# Biaxial strain in the (100) plane and the strain normal to the plane of Ce2BiO2 (I4/mmm)

At which biaxial strain in the (100) plane does the strain normal to the plane of Ce2BiO2 (I4/mmm) reach -1.26 %, within 0.20 %? Calculations with PBEsol in VASP 6.6.1 answer this. Only the settings -3, -1.5, +1.5 and +3 % are available for runs.

The first run, at -3 %, gives 2.27 %. The value so far is too high. It is known that a crystal that is stretched in a plane usually gets thinner across it. The next run therefore used -1.5 % and gave 1.10 %. A straight line through the last two runs reaches the target at about +1.5 %. The nearest available setting is +1.5 %. It gives -1.17 %. This is close enough to the target of -1.26 %. The search stops here.